The task is to find the biaxial strain in the (0001) plane at which GaInSb2 (R3m) has a density of 5.62 g/cm³, within 0.01 g/cm³, using PET-MAD-S 1.6 calculations in UPET. The search is confined to -2.4, -1.6, -0.8 and 0 %, as these are the only settings at which runs can be made.

Starting at 0 %, the calculation gives 5.55 g/cm³. The result so far is too low, and physics points the way: stretching a crystal usually lowers its density. Moving accordingly to -1.6 % gives 5.68 g/cm³. By a linear estimate from the last two runs, the target lies near -0.86 %. The run at -0.8 %, the nearest setting available, gives 5.62 g/cm³. That is within the tolerance, so the search ends after three runs.